Calculations at the PBEsol level with GPAW were used to find the share of Te replaced by Se for which the lattice parameter a of NaSc2AgTe4 (P4/mmm) equals 5.5602 Å to within 0.0200 Å. Only the settings 0, 25, 50, 75 and 100 % could be sampled in the calculations.

A first run at 50 % gave 5.6306 Å.

The value was too high. To establish the direction of the change, a further run was carried out at 25 %, which gave 5.7874 Å.

As the last step had been taken in the wrong direction, the setting was changed to 75 % on the opposite side, where 5.5701 Å was obtained.

This is within the tolerance, and the search was therefore ended.